Finding a crystal with a given maximum zone-centre phonon frequency without LO shift among crystals that contain antimony

There are 11 crystals that contain antimony to choose from. The aim is a maximum zone-centre phonon frequency without LO shift of 290.1 cm⁻¹, within 10.0 cm⁻¹. Candidates are calculated one after the other with PBEsol in the unnamed code.

We already have the mean nearest-neighbour distance of each candidate from earlier calculations. The values are as follows.

```
candidate     structure  mean nearest-neighbour distance (Å)
Ga3SbAsP           P3m1                               2.4341
Sr2Ca2BiSbO        I4mm                               2.7565
Lu3Sb2S           P-3m1                               2.8565
GaIn3SbAs3         Amm2                               2.6031
LaAg2SbSe2O2       P4mm                               2.5021
InAu2Sb           P-6m2                               2.8024
Ga2SbP             R-3m                               2.6229
AlSbAsN             R3m                               2.1613
In5SbAs3P           R3m                               2.6256
LaCrSbO          P4/nmm                               2.4922
GaBSb2              R3m                               2.3720
```

For crystals that contain antimony, earlier results link mean nearest-neighbour distance and maximum zone-centre phonon frequency without LO shift. When the mean nearest-neighbour distance is larger, the maximum zone-centre phonon frequency without LO shift is mostly lower. This guides the search.

The first candidate is Lu3Sb2S. Its maximum zone-centre phonon frequency without LO shift comes out at 253.1 cm⁻¹. This result is too low. A crystal with a smaller mean nearest-neighbour distance is tried next. That is InAu2Sb, with a mean nearest-neighbour distance of 2.8024 Å. It gives 162.9 cm⁻¹. Against the rule of thumb, InAu2Sb moved the value away from the target. The mean nearest-neighbour distance is therefore not the only thing that matters. The search proceeds. Since the result is too low, the next candidate has a smaller mean nearest-neighbour distance. It is In5SbAs3P, whose mean nearest-neighbour distance is 2.6256 Å. The calculation gives 296.2 cm⁻¹. This value is close enough to 290.1 cm⁻¹. The search is complete after three runs.